We determine the biaxial strain in the (11-20) plane at which the volume per atom of KNbO3 (R3m) reaches 12.376 Å³, within 0.040 Å³, using SCAN+rVV10 calculations in VASP 6.6.1. Calculations are available only at -4.5, -3, -1.5 and 0 %.

Starting at -1.5 %, we obtain 12.615 Å³. It is known that stretching a crystal usually gives it more volume. As the result was too high, the search moved to -4.5 % and obtained 12.131 Å³. Drawing a straight line through the last two results gives about -3.0 % for the target. At -3 %, the nearest setting available, the result is 12.369 Å³. This value falls within the tolerance, and no further runs are needed.